### Dependence of the volume per atom of BAs (zinc blende) on pressure, with a search for a set value

The aim is to find the pressure that brings the volume per atom of BAs (zinc blende) to 13.495 Å³ within 0.030 Å³, using MACE-MPA-0 calculations performed in MACE 0.3.16. The available runs are restricted to the settings 0, 2.5, 5 and 10 GPa.

At 0 GPa, the first run yields 13.877 Å³.
The last value was too high. Because pressure lowers the volume per atom, the search continued at 5 GPa, where the value is 13.508 Å³.
This lies within the tolerance, and the search is complete after two runs.